The density of ZnO (zinc blende) is to be brought to 5.837 g/cm³, within 0.010 g/cm³, by choice of the biaxial strain in the (111) plane. Runs at several settings are calculated with LDA in CP2K 2026.2. Runs can be performed at the following settings only: 0, +1, +2 and +3 %.

First, 0 % is tried. This gives 5.875 g/cm³.

Because stretching a crystal usually lowers its density, a value that is too high indicates on which side the next setting should lie. The setting +2 % was taken and yielded 5.753 g/cm³.

A straight line through the last two runs reaches the target at about +0.6 %. The nearest available setting, +1 %, gives 5.813 g/cm³.

No available setting gives a result within the tolerance. The target of 5.837 g/cm³ lies between the results for the neighbouring settings 0 % and +1 %, but neither result is close enough. The closest is +1 %, with 5.813 g/cm³. A straight line between the two results reaches 5.837 g/cm³ at about +0.6 %.

A complete list of the runs described above is given in the following table, in order of execution.

| strain (%) | density (g/cm³) |
|---|---|
| 0 | 5.875 |
| 2 | 5.753 |
| 1 | 5.813 |